Which of the crystals that contain silicon comes closest to a target mean nearest-neighbour distance

Among 13 crystals that contain silicon, which one reaches a mean nearest-neighbour distance of 2.6280 Å, within 0.0300 Å? Candidates are calculated one by one with PET-MAD-S 1.6 in UPET. Already known for every crystal is the mean atomic mass, given in the table below.

```
candidate	structure	mean atomic mass (u)
SiGe2	Pm	57.78
Zr2TiPtSi4	Pm	67.22
Zr2Nb2Si3Ge	Pm	65.64
Si2Ge	Imma	42.93
TaWSi4	Cmmm	79.52
Si3GeC4	P3m1	25.62
Si8GeC7	Pm	23.84
HfSiO4	F-43m	45.10
ZrRuSi	Pnma	73.46
Ba3CdSiGe4	Cm	93.67
Si12GeC3	R3	27.86
ZrTiSi3Ge	C2	49.33
Ti2Pt2SiGe	R3m	97.77
```

Among crystals that contain silicon, a higher mean atomic mass mostly goes with a larger mean nearest-neighbour distance, at least in earlier results. That is a useful guide here.

For Si3GeC4, the first candidate, the calculation gives 1.8964 Å. That is too low, so a crystal with a higher mean atomic mass comes next: ZrRuSi, whose mean atomic mass is 73.46 u. It gives 2.5605 Å. From a linear estimate, the target should be near a mean atomic mass of 78.32 u. Among the remaining crystals, TaWSi4 (79.52 u) is closest and gives 2.6301 Å. With that, the search is over, since this crystal meets the target within tolerance.